At which biaxial strain in the (0001) plane does the mean nearest-neighbour distance of CdPbTeSe (R3m) reach 2.994 Å, within 0.001 Å? Calculations with PBE in GPAW 26.7.0 answer this. Runs are possible only at -1.5, -1, -0.5 and 0 %.

With 0 % as the starting point, the value is 3.000 Å.

It is known that stretching a crystal usually moves its atoms apart. With the current value too high, that points to -0.5 %, and the run there gives 2.994 Å. The target of 2.994 Å is met within the tolerance, and the search is complete after two runs.